Gallium vacancies: selection by defect formation energy

Among 13 gallium vacancies, a crystal is sought whose defect formation energy equals 3.317 eV, within 0.200 eV. Each candidate is calculated in turn with MACE-MPA-0 in MACE 0.3.16.

Known from earlier calculations, the outward shift of the neighbours of the candidates is as follows.

| candidate | crystal structure | defect | mean outward shift of neighbours (Å) |
|---|---|---|---|
| Ga2CS | P3m1 | Ga vacancy (3-fold site), +2% biaxial strain in the (0001) plane, cell of 35 atoms | 0.38 |
| GaInS3 | R3c | Ga vacancy, cell of 29 atoms | 0.04 |
| AlGa2AsP2 | P3m1 | Ga vacancy (next to 4 P), cell of 23 atoms | -0.14 |
| Al2GaInN4 | Cm | Ga vacancy (site 2 of 2), cell of 31 atoms | 0.27 |
| GaInSe2 | – | Ga vacancy, sheet, cell of 47 atoms | -0.33 |
| BaGa4Se7 | Pc | Ga vacancy (site 1 of 4), cell of 23 atoms | -0.34 |
| Sc2GaN3 | P3m1 | Ga vacancy (site 1 of 2), cell of 35 atoms | 0.57 |
| GaInP2 | Pm | Ga vacancy (site 3 of 3), cell of 23 atoms | -0.14 |
| Ga5In2As7 | Cm | Ga vacancy (site 3 of 5), cell of 27 atoms | -0.24 |
| GaAlSb2 | R3m | Ga vacancy, cell of 27 atoms | -0.25 |
| GaInSbP | R3m | Ga vacancy, −0.75% biaxial strain in the (0001) plane, cell of 27 atoms | -0.34 |
| TaNbGa6 | C2/m | Ga vacancy (next to 8 Ga, 3 Nb and 1 Ta), cell of 23 atoms | -0.09 |
| InGaZnO4 | R3m | Ga vacancy, cell of 27 atoms | 0.21 |

For gallium vacancies, earlier results indicate that the defect formation energy is mostly higher where the outward shift of the neighbours is larger. This trend guides the choice. First in line is the Ga vacancy in GaAlSb2. Its calculated defect formation energy is 1.586 eV. This is too low, so a crystal with a larger outward shift of the neighbours comes next: the Ga vacancy in GaInS3, whose outward shift of the neighbours is 0.04 Å. It gives 3.427 eV. With this value inside the tolerance, the search is complete after two runs.